# Selecting among crystals that contain cadmium by shear modulus

For 12 crystals that contain cadmium, the shear modulus is calculated with SevenNet-0 in SevenNet, candidate by candidate, until one reaches 34 GPa within 1 GPa. For each candidate, the formation energy is already known from earlier calculations:

| candidate | formation energy (eV/atom) |
|---|---|
| KLaCd2O4 (P4/mmm) | -1.746 |
| CdGeSe2 (P4/mmm) | -0.354 |
| MgZn3Cd2O6 (R3) | -1.497 |
| Cd2SiGeP4 (I-4) | -0.169 |
| Mg4CdO5 (Cm) | -2.311 |
| MgZn2CdO4 (P-42m) | -1.632 |
| MgZnCd3Te5 (R3m) | -0.563 |
| MgZn3Cd2O6 (C2) | -1.499 |
| Cd2SiGeO6 (R3) | -1.730 |
| Mg2ZnCd3Se6 (P2/m) | -0.693 |
| Mg2CdCu3P4 (P-42m) | -0.163 |
| Mg2Zn3Cd2O7 (R3m) | -1.644 |

Earlier results for crystals that contain cadmium show that those with a higher formation energy mostly have a lower shear modulus. The search uses this to choose the next candidate.

The first candidate is MgZn3Cd2O6 (R3), with a shear modulus of 31 GPa. Too low. The next candidate, Cd2SiGeO6, has a lower formation energy of -1.730 eV/atom and gives 47 GPa. The linear estimate from the last two results is a formation energy of about -1.541 eV/atom. The closest remaining candidate is MgZn3Cd2O6 (C2), with -1.499 eV/atom. It gives 32 GPa. Drawing a straight line through the last two results places the target near a formation energy of -1.530 eV/atom. Next is MgZn2CdO4 (-1.632 eV/atom), which gives 34 GPa. With this value inside the tolerance, the crystal is the one sought, and the workflow finishes after four runs.